### The band gap of crystals of four elements and the selection of a candidate

In this section, 9 crystals of four elements were searched for one with a band gap of 4.2 eV to within 0.2 eV. The runs were made one after another with WC in Quantum ESPRESSO. The crystal structures had been relaxed beforehand with r2SCAN.

The table below lists the mean atomic mass of the candidates, which was known before the search began.

| candidate | structure | mean atomic mass (u) |
|---|---|---|
| LiAlC2O6 | R-3 | 15.4 |
| SnPb4TeS4 | R3m | 120.3 |
| LiMgPdSn | F-43m | 64.1 |
| AlIn3SbP3 | Amm2 | 73.3 |
| Sc2AlGaO6 | R3 | 28.3 |
| HfW2SnO10 | Pm | 58.9 |
| NiWPb2O6 | Fm-3m | 75.3 |
| Ta4GeSnC4 | P3m1 | 96.3 |
| ZrHfPb2O6 | R3m | 78.0 |

Among crystals of four elements, a higher mean atomic mass had mostly gone with a smaller band gap in earlier results. The choice of candidates followed this trend. For Ta4GeSnC4, the first candidate, the band gap was 0.0 eV. This was too low, so a crystal with a lower mean atomic mass was taken next: Sc2AlGaO6, whose mean atomic mass was 28.3 u. It gave 4.3 eV. This crystal was therefore the one sought, and the search ended after two runs.